The task is to find the pressure at which BaSrTi2O6 (Pm) has a band gap of 3.697 eV, within 0.020 eV. The runs use G0W0@PBE in VASP. A relaxation with PBE preceded these calculations. The set of possible settings is fixed. It consists of 0, 2, 4 and 6 GPa.

Start at 6 GPa. Result: 3.494 eV. A value that is too low at an end setting leaves one direction open. The search takes that direction. 4 GPa gives 3.582 eV.

From the last two runs, a straight line puts the target at about 1.4 GPa. At 2 GPa the value is 3.688 eV. This lies within the tolerance. The search ends.